Films that contain magnesium screened for a wanted band gap

The aim was to find, among 13 films that contain magnesium, a crystal with a band gap of 2.82 eV within 0.20 eV. Calculations used HSE06 in the unnamed code, one candidate after another. The candidates and their mean nearest-neighbour distance, taken from earlier calculations, are given below.

| candidate | crystal structure | film | mean nearest-neighbour distance (Å) |
|---|---|---|---|
| MgZn2P2(11-20) | P-3m1 | 7.8 Å | 2.4368 |
| Mg2C(111) | antifluorite | 9.4 Å | 2.3420 |
| Mg2ZnSe2S(100) | Cmc2_1 | 6.2 Å | 2.4477 |
| MgAg2GeTe4(100) | I-42m | 6.3 Å | 2.6445 |
| Mg2V2O7(110) | C2/m | 5.0 Å | 1.7493 |
| Ba2MgAs2(100) | Cmc2_1 | 9.1 Å | 2.8497 |
| MgSiO3(110) | Cmcm | 5.2 Å | 1.7496 |
| MgGeO3(10-11) | R-3 | 12.3 Å | 1.8576 |
| La2MgHfO6(11-20) | R-3 | 11.4 Å | 2.0915 |
| Mg2ZnCd2S5(100) | Imm2 | 8.0 Å | 2.3952 |
| Mg2Zn3TeSe4(11-20) | R3m | 6.2 Å | 2.4742 |
| MgCN2(11-20) | P6_3/mmc | 8.1 Å | 1.4420 |
| Mg2CdSeS2(100) | Cmc2_1 | 18.5 Å | 2.4572 |

Earlier results for films that contain magnesium show that those with a larger mean nearest-neighbour distance mostly have a smaller band gap. We used this to guide the choice.

The first candidate is La2MgHfO6(11-20). Its band gap is 5.17 eV. To lower the result, we chose Ba2MgAs2(100), whose mean nearest-neighbour distance is larger (2.8497 Å). This gives 1.03 eV. The linear estimate for the mean nearest-neighbour distance is 2.5219 Å. Among those left, Mg2Zn3TeSe4(11-20) is closest, at 2.4742 Å. Its value is 3.05 eV. The result exceeds the target. MgAg2GeTe4(100), with its larger mean nearest-neighbour distance of 2.6445 Å, gives 2.18 eV. The search ends here with no result. The mean nearest-neighbour distance sought lies between 2.4742 Å and 2.6445 Å, as follows from the computed values and the search rule. None of the uncomputed candidates falls in this window. The closest result remains that of Mg2Zn3TeSe4(11-20), at 3.05 eV, against a target of 2.82 eV.